**Finding the right share of Co replaced by Mn for a chosen net spin moment per atom in FeCo (CsCl type)**

The goal is a net spin moment per atom of 1.79 μB for FeCo (CsCl type), give or take 0.03 μB. The question is what share of Co replaced by Mn gets there. We use PBEsol calculations in VASP 6.6.1 to find out. Runs were possible at a fixed set of settings only. These were 0, 33.3, 66.7 and 100 %.

The first run is at 100 %. It gives 1.51 μB. The first run sat at one end of the range of settings, and its value was too low. That leaves only settings on one side. The next run uses 33.3 %. It gives 2.07 μB. A linear estimate from the last two results points to about 67 %. We run the closest setting, 66.7 %, and get 1.77 μB. That is within the tolerance, and the search ends.